# Searching crystals of space group C2/m for a wanted density

Among 14 crystals of space group C2/m, I searched for one with a density of 4.64 g/cm³, to within 0.30 g/cm³, calculating candidates one by one with SevenNet-0 in SevenNet. The candidates and their mean atomic masses, which are already known:

```
candidate	mean atomic mass (u)
Li3Al2GaO6	20.0
Al5Ni4Cu	43.3
HfTa5N6	97.3
SrCaNi4As4	66.2
Sn6Te5Se	119.1
Nb3Co8	68.2
HfZn3Al2Ga	71.2
Li3ZnCo2O6	25.0
Zr5C2N3	52.2
Nb2V2WMo	94.6
HfWO5	63.2
FeNi3	58.0
Sc5AlN6	28.0
Ti2Ta3C5	69.9
```

Among crystals of space group C2/m, a higher mean atomic mass has mostly gone with a higher density in earlier results, so I let that guide which candidate to try. The first candidate is FeNi3, and its density comes out as 8.85 g/cm³. To bring the value down I go to a lower mean atomic mass: Li3ZnCo2O6 at 25.0 u gives 4.76 g/cm³. That matches the target of 4.64 g/cm³, so the search ends here after two runs.